Calculations in GPAW with PBE are used here. They should find the biaxial strain in its plane at which GePbSe2S2 (single layer) reaches a work function of 5.936 eV, within 0.009 eV. Only a limited set of settings is available. It consists of 0, +0.8, +1.6 and +2.4 %.

Run one is at +2.4 %. It yields 6.057 eV. Because the first run sat at the end of the range and came out too high, only one side can be searched. +0.8 % is tried next. It yields 5.938 eV. It meets the tolerance. In total the search took two runs.